Finding a wanted volume per atom within crystals of four elements

The target was a volume per atom of 14.6 Å³, within 0.9 Å³, among 10 crystals of four elements. Calculations used r2SCAN in VASP 6.6.1, one candidate at a time. The mean atomic mass of each candidate was already known and is listed below.

```
candidate   structure  mean atomic mass (u)
AlGaIn4Sb6         Pm                   107
LuY3Al2O9        P31m                    43
BaSrIrO4         I4mm                    69
BaTiAl2O6         R32                    34
Zr2HfTiSi4       P2_1                    65
Sr2BiSb2P        Imma                   110
Rb2ZnPtCl6      P-3m1                    64
WMoSi2C4         P3m1                    48
ZrTi6PtSi8         Pm                    50
WMoSn2O10          Pm                    48
```

Among crystals of four elements, a higher mean atomic mass had mostly gone with a larger volume per atom in earlier results. The search used this as a guide, within crystals of four elements only.

1. The first candidate was BaTiAl2O6, with a calculated volume per atom of 10.8 Å³.
2. Below target, so the search moved to a higher mean atomic mass: WMoSi2C4 (48 u) gave 11.5 Å³.
3. A linear estimate from the last two results placed the target near a mean atomic mass of 110 u. The closest candidate left was Sr2BiSb2P, at 110 u, which gave 32.8 Å³.
4. The result lay above the target. The next candidate, ZrTi6PtSi8, had a lower mean atomic mass (50 u) and gave 15.2 Å³.

It matched 14.6 Å³ within the tolerance, which identified it as the crystal looked for. The search took four runs.